We wanted to find the biaxial strain in the (110) plane at which TiN (rock salt) had a Fermi velocity of 7.176 ×10⁵ m/s, give or take 0.020 ×10⁵ m/s. For that we ran PBEsol in Quantum ESPRESSO. Only the settings -2, -1, 0, +1 and +2 % are admissible for the calculations.

To begin with we ran at 0 %, and the result was 7.322 ×10⁵ m/s. Since the result was too high and one run said nothing about the direction, the next run went at -2 %. It came out at 7.472 ×10⁵ m/s. From the last two runs, a linear estimate gave about +1.9 %. We could not run exactly there, so we took +2 % and got 7.028 ×10⁵ m/s. A straight line through the last two runs reached the target at about +0.7 %. The nearest setting available was +1 %, and it gave 7.174 ×10⁵ m/s. That fell inside the tolerance, and we were done after four runs.

All of the runs from above are collected in the table below, first to last.

```
strain (%)  mean Fermi velocity (×10⁵ m/s)
0                                    7.322
-2                                   7.472
2                                    7.028
1                                    7.174
```